For 11 crystals that contain sulfur, the maximum zone-centre phonon frequency without LO shift is computed candidate by candidate with LDA in VASP until one reaches 215.6 cm⁻¹ within 20.0 cm⁻¹.

For each candidate, the mean nearest-neighbour distance is available from earlier calculations and is given in the table below.

| candidate | mean nearest-neighbour distance (Å) |
|---|---|
| Y2SO2 (P-3m1) | 2.35 |
| PtS2 (CdI2 type) | 2.38 |
| HfSeS (P3m1) | 2.55 |
| Cd2SeS (P4/mmm) | 2.73 |
| SnS2 (CdI2 type) | 2.56 |
| GaIn3S4 (I-42m) | 2.52 |
| GeSeS (P3m1) | 2.47 |
| CeSO (half-Heusler) | 2.59 |
| BaS (NiAs type) | 3.14 |
| Zr2SN2 (P6_3/mmc) | 2.24 |
| SiGeS4 (P-4m2) | 2.19 |

Candidates are ordered using a trend found earlier for crystals that contain sulfur, in which a larger mean nearest-neighbour distance mostly goes with a lower maximum zone-centre phonon frequency without LO shift.

The first candidate, GeSeS, gives a maximum zone-centre phonon frequency without LO shift of 352.1 cm⁻¹.

Since the result is too high, the next candidate has a larger mean nearest-neighbour distance. Cd2SeS, with 2.73 Å, gives 208.6 cm⁻¹.

This crystal is therefore identified as the one sought, and no further candidates are examined.